# The minimum direct gap of crystals that contain antimony: a screening

Among 13 crystals that contain antimony, we look for one that reaches a minimum direct gap of 0.16 eV, within 0.03 eV, calculating each candidate with LDA in CP2K 2026.2. We use crystal structures that PBE+D3(BJ) relaxed beforehand. The known mean atomic mass of all candidates appears in the following table.

| candidate | mean atomic mass (u) |
|---|---|
| InBi2SbTe4S2 (Pm) | 122.9 |
| BiSb3Te3S3 (R3m) | 105.3 |
| Sb2S3 (Pnma) | 67.9 |
| B2SbN3 (P-6m2) | 30.9 |
| Sb2Se3 (Pnma) | 96.1 |
| Bi2Sb2Te5Se (Pm) | 137.8 |
| AlSbTeSe2 (R3m) | 86.9 |
| AgSbH4O4 (P2/m) | 29.8 |
| ScSb3Te6 (R3m) | 117.6 |
| Sb4Te4SeS (Cm) | 110.8 |
| ScSb3Te2Se4 (R3m) | 98.1 |
| Sc2Sb2Te3S3 (Cm) | 81.2 |
| InSbTeSe2 (R3m) | 104.4 |

To choose among the candidates, the search uses what earlier results show for crystals that contain antimony, namely that a higher mean atomic mass mostly comes with a smaller minimum direct gap.

Starting with InBi2SbTe4S2, we find a minimum direct gap of 0.49 eV. A higher mean atomic mass should bring the value down, so we try Bi2Sb2Te5Se (137.8 u) and find 0.15 eV. This value meets the target of 0.16 eV, so the search has found its crystal.